At which strain along [001] under uniaxial stress does the density of CoSi (P2_13) reach 6.733 g/cm³, within 0.004 g/cm³? Calculations with PET-OMat-S in UPET are used to answer this question. Calculations are available only at the following settings: -3, -2, -1 and 0 %.

The search begins at -2 %, where the result is 6.709 g/cm³.

It is well established that stretching a crystal usually lowers its density. As the current result was too low, the setting -3 % was the sensible next choice, and it returned 6.736 g/cm³.

The result falls within the tolerance, which concludes the search.